Goal: a strain normal to the plane of 3.541 % for Y2ZnRh (P4/mmm), within 0.300 %, by choosing the biaxial strain in the (001) plane. Method: PBE, run in GPAW. Runs are available only at -3, -1.5, +1.5 and +3 %.

The first run, at +3 %, gives -2.870 %. So far the value is too low. We know that a crystal that is stretched in a plane usually gets thinner across it. The search therefore moves to +1.5 %. The result is -1.462 %.

By a linear estimate, the target lies at about -3.8 %. The nearest setting available is -3 %, which yields 3.689 %. With 3.689 % at -3 %, the target of 3.541 % is met. The search ends after three runs.

All runs so far are collected below in the order in which they were carried out.

<table>
<tr><th>strain (%)</th><th>normal strain (%)</th></tr>
<tr><td>3</td><td>-2.870</td></tr>
<tr><td>1.5</td><td>-1.462</td></tr>
<tr><td>-3</td><td>3.689</td></tr>
</table>